**Screening of crystals that contain selenium for a target band gap**

The target is a band gap of 0.521 eV, with a tolerance of 0.030 eV, and the candidates are 11 crystals that contain selenium. Their band gap is calculated individually with G0W0@LDA in ABINIT. Before these calculations, the structures were relaxed with rev-vdW-DF2. The following table lists the candidates together with the mean atomic mass of each, already known.

```
candidate          mean atomic mass (u)
PbSe (P6_3/mmc)                   143.1
HfSnSe2S2 (P3m1)                   86.5
WSe2 (P6_3/mmc)                   113.9
SnPbSeS (P3m1)                    109.2
WMoSe4 (P-6m2)                     99.3
ZrSnSe2S2 (P3m1)                   72.0
HfSe2 (CdI2 type)                 112.1
ZrSe2 (CdI2 type)                  83.1
HfSnSeS3 (P3m1)                    78.7
SnSe2 (CdI2 type)                  92.2
BePbSeS (P3m1)                     81.8
```

In earlier results for crystals that contain selenium, the mean atomic mass and the band gap mostly rise together, a higher mean atomic mass corresponding to a larger band gap. This trend directs the search.

For HfSe2, the first candidate, the calculation gives 0.898 eV. Too high a result calls for a lower mean atomic mass. The candidate HfSnSe2S2, at 86.5 u, gives 0.521 eV. This crystal is therefore the one sought, and the search ends.